The question addressed here is the biaxial strain in the (001) plane needed for the in-plane stress of NbAlFe2 (Heusler) to reach 2.9 GPa within 0.6 GPa. It is answered by PBE calculations run in CP2K. Calculations are available only at -1.5, -0.75, +0.75 and +1.5 %.

At -0.75 %, the starting point, the value is -3.2 GPa.

So far the value is too low. It is known that more stretching needs more tensile stress. The next run accordingly used +1.5 % and obtained 6.1 GPa.

A linear estimate from the last two runs places the target near +0.73 %. The closest setting that can be used is +0.75 %, and it yields 3.1 GPa.

With this result inside the tolerance, the search is complete.